The task is to find, among 13 crystals that contain bismuth, one with a density of 8.207 g/cm³, give or take 0.100 g/cm³. Each candidate is calculated in turn with PET-OMat-S+D3(BJ) in UPET. For every candidate, the mean atomic mass is already known:

```json
[
  {"candidate": "Bi2SeO5", "structure": "Aem2", "mean atomic mass (u)": 72},
  {"candidate": "K3BiCl6", "structure": "Fm-3m", "mean atomic mass (u)": 54},
  {"candidate": "Li3Bi", "structure": "P6_3/mmc", "mean atomic mass (u)": 57},
  {"candidate": "Lu3NiPt2Bi3", "structure": "Imm2", "mean atomic mass (u)": 178},
  {"candidate": "InBi3Te3Se3", "structure": "R3m", "mean atomic mass (u)": 136},
  {"candidate": "Bi6Te3SeS5", "structure": "Cm", "mean atomic mass (u)": 125},
  {"candidate": "BiSbTe3", "structure": "C2/m", "mean atomic mass (u)": 143},
  {"candidate": "Bi2S3", "structure": "Pnma", "mean atomic mass (u)": 103},
  {"candidate": "PbBiClO2", "structure": "Cmcm", "mean atomic mass (u)": 97},
  {"candidate": "Bi3Te2Se", "structure": "P-3m1", "mean atomic mass (u)": 160},
  {"candidate": "Bi2Te2Se", "structure": "Cm", "mean atomic mass (u)": 150},
  {"candidate": "InBi2SbSe6", "structure": "Cm", "mean atomic mass (u)": 113},
  {"candidate": "AlGa3Bi2Sb2", "structure": "C2", "mean atomic mass (u)": 112}
]
```

For crystals that contain bismuth, the mean atomic mass and the density tend to rise together. Earlier results show that a higher mean atomic mass mostly means a higher density. The search follows that hint. The search opens with Bi2S3. Its density is 7.068 g/cm³. The result falls short. We turn to a crystal with a higher mean atomic mass: Bi6Te3SeS5, at 125 u. Its result is 7.325 g/cm³. This is below the target. A candidate with a higher mean atomic mass should help, and BiSbTe3 has one, at 143 u. Its result is 7.173 g/cm³. Against expectation, the result for BiSbTe3 drifts away from the target. So the mean atomic mass is only part of the picture. The search carries on. Since the result is too low, the next candidate has a higher mean atomic mass. Bi3Te2Se, with 160 u, gives 8.249 g/cm³. That result is close enough to the target of 8.207 g/cm³. The search ends with this crystal.